Adjusting the share of Sn replaced by Pb to reach a target density of states near the Fermi level in CoSn2 (I4/mcm)

A value of the share of Sn replaced by Pb is looked for at which the density of states near the Fermi level of CoSn2 (I4/mcm) lies within 0.01 states/eV per atom of 0.34 states/eV per atom. The calculations are done in the unnamed code with HSE06. It should be kept in mind that runs are possible at 0, 25, 50, 75 and 100 % and at no other settings.

At 75 %, the first run gives 0.44 states/eV per atom. The result is too high, but with only one run it is not known which way the setting should be changed. A second run is therefore made at 50 %, and 0.41 states/eV per atom is obtained. The last step went in the right direction but not far enough. The next run is therefore made further on, at 25 %, and gives 0.37 states/eV per atom. A linear estimate from the last two runs puts the target at about 6 %. Since the nearest setting that can be used is 0 %, the next run is made there. It gives 0.33 states/eV per atom. This is within the tolerance, so the search is complete.